Target: a lattice parameter c of 3.0827 Å for RhO2 (rutile), within 0.0006 Å. Setting to vary: pressure. Each value is calculated with PBEsol in Quantum ESPRESSO. Runs are possible only at 0, 1.5, 3 and 6 GPa.

The first run is at 0 GPa. It gives 3.0859 Å. So far the value is too high. Physics helps here: pressure usually shortens the lattice parameters. The next run therefore uses 3 GPa and gives 3.0796 Å. From the last two runs, a linear estimate gives about 1.5 GPa. The closest setting we can use is 1.5 GPa. This gives 3.0828 Å. This is within the tolerance. The search ends after three runs.